Tuning the in-plane stress of MgZn2O3 (I-4m2) through the biaxial strain in the (001) plane

Using SevenNet-l3i5 in SevenNet, we search for the biaxial strain in the (001) plane that gives MgZn2O3 (I-4m2) an in-plane stress of 1.16 GPa, within 0.20 GPa. The choice is limited to -2.4, -1.2, +1.2 and +2.4 %, because runs were possible only at these settings.

At -1.2 %, the first calculation gives -1.23 GPa.
Up to this point the value was too low. It is known that more stretching needs more tensile stress, so the search moved to +2.4 % and obtained 2.10 GPa.
From a straight line through the last two runs, the target should be reached near +1.4 %. The run at +1.2 %, the nearest available setting, gives 1.11 GPa.
This meets the target within the tolerance, which ended the search.

For reference, the runs above are listed in the table below in the order they were performed.

<table>
<tr><th>strain (%)</th><th>in-plane stress (GPa)</th></tr>
<tr><td>-1.2</td><td>-1.23</td></tr>
<tr><td>2.4</td><td>2.10</td></tr>
<tr><td>1.2</td><td>1.11</td></tr>
</table>